Finding the biaxial strain in the (0001) plane that gives TaS2 (R3m) a chosen Fermi velocity

At which biaxial strain in the (0001) plane does the Fermi velocity of TaS2 (R3m) come to 2.56 ×10⁵ m/s, within 0.01 ×10⁵ m/s? I used rev-vdW-DF2 calculations in CP2K 2026.2 to find out. Only the settings -2, -1, 0, +1 and +2 % are open to calculation here.

The first run, at 0 %, gives 2.64 ×10⁵ m/s. That is too high, and one run does not show which way to go, so I made a second run at +2 %. It gives 2.48 ×10⁵ m/s.

Taking the last two runs and joining them by a straight line gives about +1.0 % for the target. Running +1 %, the closest available, gives 2.56 ×10⁵ m/s. The result meets the target of 2.56 ×10⁵ m/s within the tolerance, so the search ends after three runs.